Goal: a mean nearest-neighbour distance of 2.3832 Å (within 0.0010 Å) for ReMoS4 (R3m), to be reached by adjusting the pressure. All runs used r2SCAN+D3(BJ) in VASP 6.6.1. Only the settings 0, 1.5, 3 and 6 GPa were available for runs.

Run 1 was made at 0 GPa and gave 2.3938 Å. The value so far was too high. Since pressure usually brings the atoms closer together, the next run used 1.5 GPa, on the side this pointed to, and gave 2.3897 Å. Fitting a straight line to the last two runs gave about 3.9 GPa. The closest setting on hand, 3 GPa, was run next and gave 2.3861 Å. The change went toward the target but did not reach it. A run further on, at 6 GPa, gave 2.3789 Å. Neither 3 GPa nor 6 GPa gave a result within the tolerance, although the target of 2.3832 Å fell between them and no setting lay between the two. The nearest result was 2.3861 Å, from 3 GPa. Interpolating linearly between them gave an estimate of about 4.2 GPa.